Problem: among 14 crystals that contain germanium, find one with a band gap within 0.10 eV of 1.12 eV. Method: r2SCAN, in the unnamed code, calculating one candidate after another.

The table below lists the mean nearest-neighbour distance for each candidate, taken from earlier calculations.

```
candidate   structure  mean nearest-neighbour distance (Å)
SiGe3O8          P2/m                                 1.83
Mg8SiGe2Sn     I4/mmm                                 2.77
Ni7PtSiGe7         Cm                                 2.33
Mg2SiGeO6        C2/m                                 1.87
ZrCuGe2        P4/nmm                                 2.60
LaRhGe3          I4mm                                 2.59
Si2GeC         Pmn2_1                                 2.02
GeSnC6          P-42m                                 1.77
ZnGeO3           C2/m                                 1.85
Ge3As4         P6_3/m                                 2.47
Zn2GeSnAs4        I-4                                 2.47
Si4GePbN8          Pm                                 1.77
GePb        NiAs type                                 3.00
SiGePb2O8        Cmm2                                 1.89
```

Earlier calculations on crystals that contain germanium show that the band gap mostly decreases as the mean nearest-neighbour distance increases. This rule, which we apply only to crystals that contain germanium, guides the choice.

Our first choice is Ni7PtSiGe7, which gives 0.00 eV. The value falls short, which points to a crystal with a smaller mean nearest-neighbour distance. For Si2GeC (mean nearest-neighbour distance 2.02 Å) the calculation yields 0.00 eV. Since the value is too low, we look for a smaller mean nearest-neighbour distance. GeSnC6, at 1.77 Å, gives 1.09 eV. We have found the crystal we were looking for, which ends the search.